## Tuning the density of HfTiSe4 (P-4m2) through the pressure

The question here is which pressure brings the density of HfTiSe4 (P-4m2) to 7.06 g/cm³ within 0.02 g/cm³. It is answered with PBE calculations in VASP. At settings other than 0, 2, 4 and 6 GPa, no runs could be done.

The search begins at 0 GPa, and the result there is 6.59 g/cm³. Up to this point the value was too low. It is known that pressure raises the density, so the search moved to 4 GPa and obtained 6.91 g/cm³. A linear estimate based on the last two runs points to about 5.9 GPa. We therefore run at 6 GPa, the closest available setting, and obtain 7.05 g/cm³. The difference from the target is within the tolerance, and the search was complete after three runs.